The question for GaInS3 (Cm) is which biaxial strain in the (010) plane puts its band gap at 1.46 eV, allowing 0.01 eV either way. We find out with r2SCAN+D4 calculations in VASP. We took the crystal structures as relaxed beforehand with LDA. Calculations were possible only at -0.75, 0, +0.75 and +1.5 %.

Our first run is at 0 %, and it comes out at 1.52 eV.

Since the value is too high and one run leaves the direction open, we add a run at +1.5 %, giving 1.39 eV.

The straight line through the last two points meets the target at roughly +0.69 %. At +0.75 %, the closest available setting, the result is 1.46 eV.

The result is within the tolerance, so the search is complete after three runs in total.